This section finds the isotropic strain that gives GaCuSe2 (chalcopyrite) a pressure of 8.9 GPa, within 0.5 GPa. All runs used PBE as implemented in the unnamed code. Only -4.67, -3.63, -2.22 and -1.27 % are available as settings for the runs.

A first calculation at -2.22 % yields 4.8 GPa. It is known that compressing the lattice raises the pressure. The result so far was too low, so the next setting was -4.67 %. This gave 12.2 GPa. A straight line through the last two runs points to about -3.58 %. The run at -3.63 %, the nearest setting, gives 8.7 GPa. This is within the tolerance, and the search ends.

All runs described above are collected in the following table, in order.

```
strain (%),pressure (GPa)
-2.22,4.8
-4.67,12.2
-3.63,8.7
```